Which of 8 crystals of space group P-6m2 that contain silver has a density of states near the Fermi level of 1.54 states/eV per atom, within 0.06 states/eV per atom? The density of states near the Fermi level is calculated with vdW-DF-C09 in SIESTA 5.4.2, one candidate at a time. The geometries used here had been relaxed with PBEsol. Each candidate is listed below with its mean atomic mass, which is already known.

```
candidate  mean atomic mass (u)
Sc2AgSnN4                 46.56
Sc2TiAgN4                 37.71
Fe6NiAg                   62.70
CoCu2Ag                   73.47
NiAgRu6                   96.62
NiAgRh6                   98.00
Co6NiAg                   65.02
NiAgIr6                  164.99
```

Earlier results for crystals of space group P-6m2 that contain silver show that a higher mean atomic mass mostly comes with a higher density of states near the Fermi level. This trend guides the choice of candidates.

The first candidate is NiAgIr6, with a calculated density of states near the Fermi level of 1.92 states/eV per atom. The value lies above the target, so NiAgRh6, whose mean atomic mass is lower at 98.00 u, is calculated next. It gives 1.76 states/eV per atom. This is above the target, so the next candidate has a lower mean atomic mass: NiAgRu6, with a mean atomic mass of 96.62 u. It gives 1.52 states/eV per atom. This crystal therefore meets the criterion, and the search stops after three runs.